This example shows how to search 8 crystals of three elements for a bulk modulus of 73.27 GPa, to within 7.00 GPa, by calculating the bulk modulus of one candidate at a time with PBEsol in VASP. Before we begin, it helps to look at the mean nearest-neighbour distance of each candidate, known from earlier calculations.

| candidate | structure | mean nearest-neighbour distance (Å) |
|---|---|---|
| Cs4ICl3 | Im-3m | 3.652 |
| Na3LiH4 | Pm-3m | 2.318 |
| MgSiO3 | Cm | 1.744 |
| Zn4CdS5 | R3m | 2.336 |
| Cd2TeS | R3m | 2.622 |
| Y2ZnCu | Heusler | 3.009 |
| Ta3VC4 | Pm-3m | 2.192 |
| Si7PbC8 | Pm | 1.898 |

In earlier results for crystals of three elements, the mean nearest-neighbour distance and the bulk modulus mostly move in opposite directions, with a larger mean nearest-neighbour distance going with a lower bulk modulus. This tells us which candidate to pick. Our first calculation is for Ta3VC4, and it gives 337.04 GPa. We are above the target, so we go to Cs4ICl3, whose mean nearest-neighbour distance is larger at 3.652 Å. This gives 16.03 GPa. That falls short of the target, so we choose a candidate with a smaller mean nearest-neighbour distance, namely Y2ZnCu at 3.009 Å. The calculation gives 71.66 GPa. That falls within the tolerance, so the search among the crystals is complete.